Biaxial strain in the (0001) plane as a control on the mean nearest-neighbour distance of HfZn3Ga3 (R-3m)

This search looks for the biaxial strain in the (0001) plane that brings the mean nearest-neighbour distance of HfZn3Ga3 (R-3m) to 2.7429 Å within 0.0020 Å. All runs use r2SCAN in GPAW 26.7.0. Runs are possible at -1.5, -1, -0.5 and 0 % only, so the answer has to be one of these settings.

The search begins at -1 %, with a result of 2.7284 Å.

So far the result is too low, and because stretching a crystal usually moves its atoms apart, the search moves to 0 %. There the calculation gives 2.7560 Å.

Linear estimation from the last two runs gives about -0.47 %. At -0.5 %, the closest setting available, the result is 2.7422 Å.

That result lies close enough to 2.7429 Å, so no further run is needed.

For reference, each run described above appears in the following table, in order of execution.

| strain (%) | mean nearest-neighbour distance (Å) |
|---|---|
| -1 | 2.7284 |
| 0 | 2.7560 |
| -0.5 | 2.7422 |